Which of 13 crystals that contain silicon has a Debye temperature of 310.74 K, within 10.00 K? The Debye temperature is calculated with PET-OMAD-S in UPET, one candidate at a time. For each candidate, the volume per atom is already known from previous calculations:

```
candidate,volume per atom (Å³)
BaSi2 (P4_132),24.78
ZrNbSiC (R3m),14.76
RuWSi2 (Heusler),13.18
HfPtSi (half-Heusler),18.37
ZrTiV2Si4 (Pm),14.40
ZnHgSiSe2S2 (P-4),22.59
NbV3SiC3 (Immm),10.82
HfTi2MoSi8 (Pm),14.34
Si4GeSn2C (Cm),20.63
Si5GeSn2 (Cmm2),23.53
SiSn3 (P-4m2),30.65
PdPtSiGe (Pm),15.36
ZrHfTi2Si4 (Pmmm),15.72
```

Among crystals that contain silicon, previous calculations indicate that a larger volume per atom usually goes with a lower Debye temperature. This trend informs which candidate to examine next. Calculated first, SiSn3 has a Debye temperature of 210.16 K. Since the value is too low, the next candidate should have a smaller volume per atom. BaSi2, with 24.78 Å³, gives 314.23 K. The result identifies this crystal as the one sought, which concludes the search.